Using VASP with PBE+U, candidates among 12 crystals that contain ruthenium are calculated one by one until one has a formation energy of -1.80 eV/atom, within 0.08 eV/atom.

The table below gives the volume per atom of the candidates as found in earlier calculations.

```
candidate     structure  volume per atom (Å³)
Gd3Ru8B2C4         Fmmm                  13.3
Ba3NiRuO7          I4mm                  14.9
LiMnRuO4           Imma                  11.2
Li4CoRuO6            C2                   8.7
TaMn2RuO8          Imm2                  11.3
Gd4MgRu           F-43m                  28.1
FeRuO2F2           C2/c                  14.4
SrV2Ru2O9        Cmc2_1                  12.4
Gd3RuO7            Cmcm                  13.4
Eu2AlRu2           Cmce                  22.9
Eu2Mn9Ru3As7        P-6                  15.0
GdRu4P12           Im-3                  15.5
```

Among crystals that contain ruthenium, a larger volume per atom mostly goes with a higher formation energy, according to earlier results. The choice follows this.

First candidate: Eu2Mn9Ru3As7, with a formation energy of -0.27 eV/atom. The result is above target. Next comes Li4CoRuO6, whose volume per atom is smaller at 8.7 Å³, and it gives -1.91 eV/atom. By a straight-line estimate the target lies at a volume per atom of about 9.1 Å³. Next is LiMnRuO4 (11.2 Å³), the closest left: -1.85 eV/atom. Close enough to -1.80 eV/atom, so this crystal is the answer. Stopped after three runs.